Out of 10 crystals that contain yttrium, which one has a formation energy of -1.698 eV/atom within 0.100 eV/atom? Candidates are calculated one at a time with PBE in CP2K 2026.2 to answer this. The table below gives the mean atomic mass of each candidate, which is already available.

```
candidate  structure  mean atomic mass (u)
YSc4Al2N7        R3m                  30.1
LaYO3          P-6m2                  55.2
Y2SiGeO7          Pm                  35.5
YAlInN3         Imm2                  45.5
Y2ZnSnS6       P-6m2                  55.4
YTaO4           P2_1                  55.6
CaY6Ag         P-6m2                  85.2
Y2ScAlN4       P-42m                  38.2
YPbPS         P4/mmm                  89.8
LuYIr6C4      P6/mmm                 122.1
```

In earlier results for crystals that contain yttrium, those with a higher mean atomic mass have mostly had a higher formation energy as well, and this guides the choice here.

For the first candidate, Y2ZnSnS6, the calculated formation energy is -1.087 eV/atom. As the result lies above the target, the search continues with Y2ScAlN4, where the mean atomic mass is lower at 38.2 u, and obtains -1.361 eV/atom. That is too high, so the next candidate should have a mean atomic mass that is lower: YSc4Al2N7, with 30.1 u. It gives -1.653 eV/atom. This crystal fits the requirement, so no further candidates need to be checked.